# Matching a wanted formation energy within crystals that contain indium

The aim is to find which of 14 crystals that contain indium has a formation energy of -0.4223 eV/atom to within 0.0700 eV/atom. Candidates are taken one at a time and calculated with vdW-DF-cx in SIESTA.

For each candidate, the mean nearest-neighbour distance from earlier calculations is listed here.

```
candidate,structure,mean nearest-neighbour distance (Å)
In2AsP,R3m,2.60
GaInBiCl,P6_3mc,2.76
Li2InPt,F-43m,2.76
GaInS2,P-6m2,2.46
GaInO3,Cm,1.98
InAgSeS,I2_12_12_1,2.54
VInP2Br2,P-6m2,2.62
GaInSbAs,Cm,2.59
YInO3,R32,2.19
ScInGeS,P3m1,2.60
InAg9AuBi,Pm,2.90
AlGa2InSb3As,Cm,2.61
ScAlIn2N4,Cmmm,2.20
In2Ag3Au3Sn,P3m1,2.74
```

In crystals that contain indium, as earlier results show, the formation energy is mostly higher when the mean nearest-neighbour distance is larger. This served as our guide in the search. The search begins with InAg9AuBi. Its formation energy is 0.0054 eV/atom. Since the value is too high, the next choice is GaInBiCl, with a smaller mean nearest-neighbour distance of 2.76 Å. Its result is -0.3393 eV/atom. The next candidate is chosen with a straight line through the last two results, which meets the target at a mean nearest-neighbour distance of about 2.73 Å. This is closest to In2Ag3Au3Sn (2.74 Å), which gives 0.0807 eV/atom. The result for In2Ag3Au3Sn moved away from the target, against the rule of thumb, so the mean nearest-neighbour distance is not all that counts. We continue the search. Since the value is too high, the next choice is GaInSbAs, with a smaller mean nearest-neighbour distance of 2.59 Å. Its result is -0.1195 eV/atom. A straight-line estimate through the latest two results gives a mean nearest-neighbour distance of about 2.36 Å. Of the candidates not yet calculated, GaInS2 lies nearest, at 2.46 Å, and yields -0.7363 eV/atom. A linear estimate from the last two results gives a mean nearest-neighbour distance of about 2.53 Å. The closest remaining candidate is InAgSeS, at 2.54 Å. It gives -0.4180 eV/atom. Since this crystal meets the target, we stop here.